### Screening crystals of space group Imm2 for a given Young's modulus

The aim is to find, among 13 crystals of space group Imm2, a crystal whose Young's modulus is 97.4 GPa to within 10.0 GPa. The Young's modulus was computed with MACE-MPA-0 in MACE, one candidate at a time. Earlier calculations give the volume per atom of every candidate. These values are collected in the table below.

```
candidate   volume per atom (Å³)
ZrSi4Ge4C                  20.15
Hf2Ti2NbN5                 10.80
AlGaIn2O6                  16.33
HfVP2                      15.59
CoNiMoSi6                  13.71
Al5P3N2                    15.84
GaIn2Sb2P                  30.50
Ba3SrBiSb                  43.22
YHfFe2Co2                  14.89
AlGaInAs3                  25.47
YZrFe2Co2                  15.05
Si4SnC5                    11.57
VNiPt                      13.21
```

The choice is guided by earlier results for crystals of space group Imm2: those with a larger volume per atom mostly have a lower Young's modulus.

Starting with HfVP2, we obtain a Young's modulus of 225.0 GPa. This is above the target, so we turned to AlGaInAs3, whose volume per atom of 25.47 Å³ is larger. Its result is 70.0 GPa. Fitting a straight line to the last two results gives a volume per atom of about 23.72 Å³ for the target. The next candidate is ZrSi4Ge4C (20.15 Å³), the nearest one remaining, which gives 61.8 GPa. The rule of thumb fails for ZrSi4Ge4C, whose result lies further from the target. The volume per atom alone does not determine the outcome, so we proceed with further candidates. Since the result is too low, we moved to a smaller volume per atom and calculated AlGaIn2O6 (16.33 Å³), obtaining 101.4 GPa. This crystal therefore meets the requirement, and no further candidates need to be calculated.